The task is to find the pressure at which ZrTiSe4 (P-4m2) has a lattice parameter c of 6.4766 Å, within 0.0060 Å. The runs use PBE+D3(BJ) in the unnamed plane-wave code. Only the following settings are available: 0, 0.5, 1 and 2 GPa.

Run one is made at 0 GPa and gives 6.5180 Å. Known from physics: pressure usually shortens the lattice parameters. With the current value too high, the search moves to 0.5 GPa and obtains 6.5026 Å. The straight line through the last two points meets the target near 1.34 GPa. Next, then, is 1 GPa, with 6.4879 Å. Not far enough yet, so the search continues past the last setting to 2 GPa, with 6.4600 Å. Final answer: none of the settings works. The results for 1 GPa and 2 GPa, two neighbouring settings, bracket the target of 6.4766 Å, but both lie outside the tolerance. The best is 1 GPa, with 6.4879 Å. Linear interpolation reaches the target at roughly 1.41 GPa.